This entry records a search among 9 crystals of space group P-3m1 that contain tellurium for an elastic constant C33 of 128 GPa, within 3 GPa. I run PET-OMat-S in UPET 0.3.1 for one candidate at a time. The volume per atom of each candidate is known from earlier calculations:

| candidate | volume per atom (Å³) |
|---|---|
| ZnPb2TeSe2 | 27.76 |
| NaLiIn2Te2 | 29.73 |
| LiCrTe2 | 23.32 |
| Mg2ZnTeSe2 | 22.26 |
| Sn3TeSe2 | 29.37 |
| Ni2TeSe | 16.96 |
| CaMn3Te4 | 25.83 |
| ScAuTe2 | 26.12 |
| NiPd5Te6 | 21.44 |

In earlier results for crystals of space group P-3m1 that contain tellurium, the volume per atom and the elastic constant C33 mostly move in opposite directions, with a larger volume per atom usually meaning a lower elastic constant C33. This guides my choice.

I start with NaLiIn2Te2, which gives 60 GPa.

The value falls short, so the next candidate is NiPd5Te6, with the smaller volume per atom of 21.44 Å³. I get 129 GPa.

That matches the target of 128 GPa, so the search ends here after two runs.